Minimum direct gap of ZrHfSi2O8 (I-4m2) as a function of pressure

The pressure at which the minimum direct gap of ZrHfSi2O8 (I-4m2) equals 5.23 eV, to within 0.02 eV, is found by calculations in the unnamed plane-wave code with PBEsol. The set of settings for which results can be obtained is limited to 0, 3, 6 and 12 GPa.

Starting at 0 GPa gives 5.15 eV. The first run lies at a limit of the range, and its result is too low. Only one direction is left. The run at 6 GPa gives 5.32 eV. The linear estimate from the last two runs is about 2.8 GPa. The next run is at the nearest setting, 3 GPa, and gives 5.23 eV. The deviation from the target 5.23 eV is within the tolerance. The search ends here.